The task is to locate the biaxial strain in the (100) plane at which TaNbAl2O8 (Pnc2) reaches a volume per atom of 10.536 Å³, with a tolerance of 0.020 Å³. Calculations were done with MACE-MPA-0 in MACE 0.3.16. Runs are available only at -0.75, 0, +0.75 and +1.5 %.

Run 1 was made at 0 % and gave 10.397 Å³. So far the value is too low, and stretching a crystal usually gives it more volume. On that basis +1.5 % is next. Outcome: 10.568 Å³.

Next, +0.75 %, between 0 % and +1.5 %, where the target must lie. It returns 10.483 Å³. Since the results for +0.75 % and +1.5 % enclose the target of 10.536 Å³ and both lie outside the tolerance, no available setting works. Of the two, +1.5 % is closer, giving 10.568 Å³. A straight line between them meets the target near +1.22 %.